Our search covers 15 crystals of space group F222. The target is a minimum optical phonon frequency of 43 cm⁻¹ with a tolerance of 6 cm⁻¹. Each step is one calculation with PET-OMat-S in UPET.

We start from values found in earlier calculations. The following table gives the bulk modulus for each candidate.

```
candidate   bulk modulus (GPa)
HfSiGe                     124
NbMoSi2Ge2                 169
TiVSi4                     157
ZrWSi4                     162
HfTaSi4                    160
ZrNbSi4                    143
ZrTaSi4                    150
HfTiSi4                    134
TiWSi4                     179
Mg2ZnCd2Ni                  62
TiNbSi4                    157
ZnCdBi4                     27
TaNbSi4                    177
NbWSi4                     187
ZrVSi4                     143
```

For crystals of space group F222, earlier results suggest a pattern. Where the bulk modulus is higher, the minimum optical phonon frequency is mostly higher as well. We let this guide the search.

1. We start the search with ZrTaSi4 and obtain 148 cm⁻¹.
2. That is too high, so next we pick a crystal with a lower bulk modulus: Mg2ZnCd2Ni, at 62 GPa. It gives 35 cm⁻¹.
3. Too low. To bring the value up, we move to a higher bulk modulus. The next candidate is HfSiGe with 124 GPa, and it gives 103 cm⁻¹.

In all, three runs were made, and none produced the crystal we were after. The rule that steered the search, read together with these results, places the wanted bulk modulus between 62 GPa and 124 GPa. No untried candidate has a value there. The closest was Mg2ZnCd2Ni, at 35 cm⁻¹.